At which share of Sr replaced by Ca does the lattice parameter a of Sr2AsH (P4/mmm) come to 4.76 Å, within 0.02 Å? We answer this with MACE-MPA-0 calculations in MACE. Runs are available at 0, 25, 75 and 100 % and at no other setting.

A first calculation at 75 % gives 4.84 Å.

The value lies above the target. With only one run, the direction is unclear, so a second run at 100 % follows and gives 4.75 Å. The result lies within the tolerance, which ends the search after two runs.